The task is to determine the biaxial strain in the (100) plane that brings the mean nearest-neighbour distance of B4AsN3 (Pmm2) to 1.6343 Å ± 0.0010 Å, by calculations with GFN1-xTB in tblite 0.8.0. Only the settings -0.5, 0, +0.5 and +1 % can be computed.

Run one is made at +0.5 % and gives 1.6465 Å.

It is established that stretching a crystal usually moves its atoms apart. With the value so far too high, the search continues at -0.5 %. The result is 1.6336 Å. The target was 1.6343 Å. This result is within the tolerance, so no further run is needed.